The search concerned VCo2Ni (R-3m): at which share of V replaced by Ta would its formation energy be −0.2576 eV/atom, within 0.0040 eV/atom? It was carried out with PBEsol in VASP 6.6.1. Only the settings 0, 33.3, 66.7 and 100 % were open to calculation.

The value obtained in the first run, at 100 %, was −0.3277 eV/atom. A value that was too low came from the first run, which had used the outermost setting. This left settings on a single side, and the run with 33.3 % that came next gave −0.2565 eV/atom. It fell within the tolerance, so the search stopped at this point.